Finding the strain along [0001] under uniaxial stress that gives BaTiO3 (R3m) a target density

The aim of this search is to find the strain along [0001] under uniaxial stress at which the density of BaTiO3 (R3m) reaches 5.673 g/cm³, within 0.008 g/cm³. Each run is a PBE calculation in Quantum ESPRESSO. Calculations are possible at -1.6, -0.8, 0, +0.8 and +1.6 %. Settings in between these values are not covered.

The starting point is -0.8 %, and the result there is 5.788 g/cm³. A result that is too high can be corrected with a known relation, namely that stretching a crystal usually lowers its density. Following it, the search continues at +0.8 %, which gives 5.711 g/cm³. A straight line through the last two runs reaches the target at about +1.59 %. The nearest available setting is +1.6 %, which gives 5.673 g/cm³. This result is within the tolerance, so the search ends here.